**Biaxial strain in the (11-20) plane required for a given in-plane stress of GaInO3 (R3c)**

For GaInO3 (R3c), the biaxial strain in the (11-20) plane was sought at which the in-plane stress equals -2.3 GPa to within 0.4 GPa, using Quantum ESPRESSO with PBEsol. The runs are restricted to the settings -1.6, -0.8, +0.8 and +1.6 %.

At +0.8 %, the first calculation yielded 2.1 GPa.
Because more stretching needs more tensile stress, a result that is too high indicates on which side the next setting lies. -0.8 % was therefore run, giving -2.3 GPa.
The target of -2.3 GPa is thereby met within the tolerance, and the search was stopped.